This search finds the biaxial strain in the (0001) plane that brings the mean nearest-neighbour distance of RbLaF4 (R-3m) to 2.4070 Å, with a tolerance of 0.0006 Å. All runs were done with LDA in GPAW. Keep in mind that the calculations are available at -0.8, 0, +0.8 and +1.6 % and at no other settings.

A first calculation at 0 % returns 2.3984 Å. At this point the result is too low. It is known that stretching a crystal usually moves its atoms apart. Following that, the next run uses +0.8 %, and the value there is 2.4025 Å. Fitting a straight line to the last two runs gives about +1.68 %. The nearest available setting, +1.6 %, yields 2.4067 Å. This is acceptably close to the target of 2.4070 Å, so the search is complete.